### Finding the pressure that gives Cd5HgTe6 (C2/m) a target volume per atom

The goal is a volume per atom of 27.4 Å³, within 0.2 Å³, for Cd5HgTe6 (C2/m), and the setting we vary is the pressure. All runs use PBE in CP2K. Because runs can only be done at 0, 1, 2, 3 and 4 GPa, the question has to be settled at one of these settings.

Starting from 0 GPa, the result is 30.6 Å³. Our current value is too high. Physics points the way here: pressure lowers the volume per atom. Following that, we moved to 1 GPa and obtained 29.3 Å³. Fitting a straight line through the two most recent results gives about 2.5 GPa, and the nearest setting, 2 GPa, yields 28.5 Å³. A linear estimate based on the last two runs suggests about 3.4 GPa, so the next run is at 3 GPa, which comes out at 27.9 Å³. A straight line through the last two runs reaches the target at about 3.8 GPa. The nearest available setting is 4 GPa, and it gives 27.3 Å³. This meets the tolerance, and the search is finished.